The pressure is sought at which the density of ZnSnO2 (Pm) comes to 6.02 g/cm³, to within 0.03 g/cm³. Runs use PBE+D3(BJ) with GPAW. Calculations are available only at 0, 2, 4 and 6 GPa.

At 2 GPa, the starting point, the result is 6.26 g/cm³.

The last result is too high. As pressure raises the density, the next candidate is 0 GPa, whose run gives 6.04 g/cm³. The result meets the target of 6.02 g/cm³ within the tolerance. The search is complete.